The question is which of 11 crystals that contain oxygen has a volume per atom of 13.3 Å³, within 0.3 Å³. To answer it, the volume per atom is calculated with SevenNet-l3i5 in SevenNet, one candidate after the other. The known values of the mean atomic mass for all candidates are as follows.

```
candidate,mean atomic mass (u)
MgZnSi2O6 (R3),24.2
PbTiO3 (cubic perovskite),60.6
Zr3HfO8 (Pm-3m),48.3
Nd2SbO2 (I4/mmm),88.4
KLaHf2O6 (Amm2),63.1
Ca2Ir2S5O (Amm2),64.1
TaFeGePbO6 (F-43m),61.3
Nb2Pb4O9 (P-3m1),77.2
HfTiO4 (P2_1/c),48.4
Na2Nb2S3O3 (R3),37.6
SrCdS2O8 (Amm2),32.7
```

Among crystals that contain oxygen, a higher mean atomic mass mostly goes with a larger volume per atom, according to earlier results. The search uses this to choose the next candidate. The search begins with Na2Nb2S3O3. Its volume per atom is 16.9 Å³. This is too high, so a crystal with a lower mean atomic mass is tried next: MgZnSi2O6, whose mean atomic mass is 24.2 u. It gives 9.2 Å³. A linear estimate from the last two results places the target near a mean atomic mass of 31.3 u. The closest remaining candidate is SrCdS2O8 (32.7 u), which yields 14.0 Å³. The search ends here without a match. From the results so far and the rule that guided the search, the wanted crystal should have a mean atomic mass between 24.2 u and 32.7 u, but none of the untried candidates falls in that range. The closest result came from SrCdS2O8, at 14.0 Å³.